### Search over strain along [110] under uniaxial stress for a wanted uniaxial stress of MgS (rock salt)

The question was at which strain along [110] under uniaxial stress the uniaxial stress of MgS (rock salt) reaches -3.2 GPa, within 0.3 GPa. It was answered by calculations with SevenNet-0 in SevenNet 0.13.0. Only -3, -1.5, +1.5 and +3 % are available as settings for these runs.

A first run was made at +1.5 % and gave 1.4 GPa. So far the value is too high. The next setting, -1.5 %, was picked on the side indicated by the fact that more stretching needs more tensile stress, and it gave -1.5 GPa.

By a linear estimate through the last two runs, about -3.3 % would be needed. At -3 %, the nearest setting available, -3.1 GPa was obtained. The target of -3.2 GPa is met within the tolerance, so no further runs were needed.